Among 13 crystals that contain oxygen, one with a band gap of 6.4 eV, within 0.1 eV, was sought. Candidates were calculated one after another with PBEsol+D3(BJ) in SIESTA 5.4.2. The calculations used structures relaxed beforehand with PBEsol.

The table below gives the known mean atomic mass of every candidate.

```
candidate   structure  mean atomic mass (u)
Zn4SiSnO8         I-4                    38
ZnGa2O4        spinel                    38
MgGeO3           Pnma                    29
Zn2GeSnO6          R3                    42
Al2GaInO6          Cm                    33
LuAlO3       P6_3/mmc                    50
SiO2            I-42d                    20
AlBiO3       P6_3/mmc                    57
Mg2Al3InO8         Cm                    27
In2Ag3BiO6       C2/m                    72
LaBO3            Pnma                    40
Mg3ZnO4          C2/m                    25
SiGeO4         I4_1md                    27
```

The search drew on earlier results for crystals that contain oxygen, in which a higher mean atomic mass mostly coincided with a smaller band gap. First, Mg2Al3InO8 was calculated. Its band gap came out as 2.9 eV. Below target, so the search moved to a lower mean atomic mass: SiO2 (20 u) gave 6.3 eV. This crystal met the target, so the search stopped here.